GaAlAs2 (P-4m2): finding the share of As replaced by P that gives a chosen shear modulus

Using SevenNet-l3i5 in SevenNet 0.13.0, I searched for the share of As replaced by P that brings the shear modulus of GaAlAs2 (P-4m2) to 31.98 GPa, within 0.50 GPa. The settings are limited to 0, 25, 50, 75 and 100 %, so any run has to use one of them.

The search began at 0 %, with a result of 29.52 GPa. Starting from the extreme setting gave a result below the target, so there was only one direction left to go. I moved to 25 %, and the result was 32.00 GPa. Since this lies within the tolerance, no further runs were needed. The search took two runs in total. Between the runs, an interpolation puts the exact value of 31.98 GPa at about 24.8 %.